Tuning the density of ZnO (wurtzite) by biaxial strain in the (0001) plane

Target: a density of 5.696 g/cm³ within 0.010 g/cm³ for ZnO (wurtzite). Variable: biaxial strain in the (0001) plane. Calculations: PBEsol, VASP 6.6.1. Runs can be made only at 0, +1.5, +3 and +4.5 %.

Run 1 (+1.5 %): 5.617 g/cm³. The value is too low. Given that stretching a crystal usually lowers its density, the appropriate next setting is 0 %. The run with 0 % gives 5.698 g/cm³. That meets the target of 5.696 g/cm³ within the tolerance, so no further run is needed. Exact value 5.696 g/cm³: at about +0.04 %, by interpolation between runs.